The strain normal to the plane of AlAgTe2 (I-42d) depends on the biaxial strain in the (110) plane. Runs with r2SCAN in the unnamed code are used to find where it comes to −0.7 %, within 0.1 %. Runs can only be done at -1.6, -0.8, +0.8 and +1.6 %. Nothing in between is available.

The first run, at +1.6 %, gives −1.4 %. The value so far is too low. Since a crystal that is stretched in a plane usually gets thinner across it, the next run moves to +0.8 %, which gives −0.7 %. This meets the tolerance, which ends the search after two runs.